## Matching a minimum direct gap specification within crystals that contain aluminium

Question: which of 9 crystals that contain aluminium has a minimum direct gap of 5.472 eV, within 0.200 eV? The minimum direct gap is calculated for one candidate at a time with PBE0 in the unnamed plane-wave code. Prior to the calculations, each structure was relaxed with LDA.

For guidance, the table gives the already known mean atomic mass of every candidate.

```
candidate,structure,mean atomic mass (u)
GaAlN2,P3m1,31.18
ScAlN2,P3m1,24.99
Y2ScAlN4,R-3m,38.22
AlB3P4,P-43m,22.91
AlGa3P4,P-43m,45.01
AlGaO3,R3c,28.94
AlBN2,P3m1,16.45
InAlN2,P3m1,42.45
AlIn3P4,P-43m,61.92
```

Within crystals that contain aluminium, the mean atomic mass and the minimum direct gap have tended to move in opposite directions: those with a higher mean atomic mass mostly have a smaller minimum direct gap. This informs the choice.

The first candidate is AlGa3P4, and its minimum direct gap comes out as 2.926 eV.

The value is below target. A lower mean atomic mass should help, so ScAlN2 (mean atomic mass 24.99 u) was run next and gives 5.424 eV.

This is the crystal the search was looking for, so it ends here.